# Which of the crystals of four elements reaches a target density

Which of 11 crystals of four elements has a density of 6.976 g/cm³, within 0.300 g/cm³? We calculate the density candidate by candidate with PET-OMat-S in UPET.

Each candidate comes with a known mean atomic mass, as listed here:

```
candidate	structure	mean atomic mass (u)
Li2IrMoO6	R3	40
Al3CuPtRh	P4mm	74
LaTiBi2O6	R3	70
LaGdPt2Bi2	P-4m2	184
ZrSiGeO6	P2	32
NiCuAuSn	Pmm2	109
Si7Ge2SnC2	Cm	40
Li2CdSiGe2	R3m	50
Al3In2AsP4	Imm2	51
Zn2CdSnO4	P3m1	53
PdPt3SiGe3	Pm	117
```

Among crystals of four elements, a higher mean atomic mass mostly goes with a higher density, according to earlier results. We use this to pick the next candidate.

The first candidate is Li2CdSiGe2, and its density comes out as 4.278 g/cm³. Since the result is too low, we go to a higher mean atomic mass: Al3CuPtRh, at 74 u, gives 8.822 g/cm³. A straight line through the two latest results points to a mean atomic mass near 64 u. Of the candidates left, LaTiBi2O6 (70 u) fits best. It gives 7.666 g/cm³. Too high. Next comes Zn2CdSnO4, with a lower mean atomic mass of 53 u. We obtain 5.855 g/cm³. We end the search after four runs with no crystal found. Applied to the values obtained, the rule that guides the search requires a mean atomic mass between 53 u and 70 u. All untried candidates lie outside this window. The closest value is LaTiBi2O6's, 7.666 g/cm³.